### Matching a target volume per atom among crystals of three elements

We search 13 crystals of three elements for one with a volume per atom of 10.219 Å³ within 0.600 Å³, calculating the volume per atom with LDA in Quantum ESPRESSO 7.5 for one candidate at a time. For every candidate, the mean atomic mass is already known and appears in the following table.

| candidate | structure | mean atomic mass (u) |
|---|---|---|
| SiSe2O6 | P2_1/c | 31 |
| Sc2InN3 | I4/mmm | 41 |
| MgGeN2 | R3m | 31 |
| Cs2HgF4 | I4/mmm | 77 |
| MgTiO3 | P4mm | 24 |
| TiSi5C6 | P3m1 | 22 |
| Ga3SbAs2 | P3m1 | 80 |
| Ba3PbSe4 | Pm-3m | 117 |
| MgBeSe2 | P3m1 | 48 |
| HfNb5N6 | R32 | 61 |
| MgZn2O3 | Cmc2_1 | 34 |
| Sc3GaPb | Pm-3m | 82 |
| KNbSe3 | R3m | 74 |

In earlier results for crystals of three elements, the volume per atom is mostly larger where the mean atomic mass is higher. This guides which candidate we examine next.

The first candidate, MgTiO3, gives 11.742 Å³. This is too high, so we turn to a crystal with a lower mean atomic mass: TiSi5C6, with 22 u, gives 10.522 Å³. This crystal therefore matches the target of 10.219 Å³, and the search stops after two runs.